**The minimum direct gap of AgBiSe2 (R-3m) as a function of strain along [0001] under uniaxial stress**

Calculations with SCAN in VASP 6.6.1 were used to determine the strain along [0001] under uniaxial stress for which AgBiSe2 (R-3m) reaches a minimum direct gap of 0.943 eV, within 0.008 eV. We took structures that had already been relaxed with PBE. The available runs are restricted to -1.5, 0, +1.5 and +3 %, and intermediate settings were not computed.

At 0 %, the starting point, the result is 1.007 eV.

The value is above the target, but a single run gives no direction, so we tried −1.5 % next and obtained 0.946 eV. This is within the tolerance, which ends the search after two runs.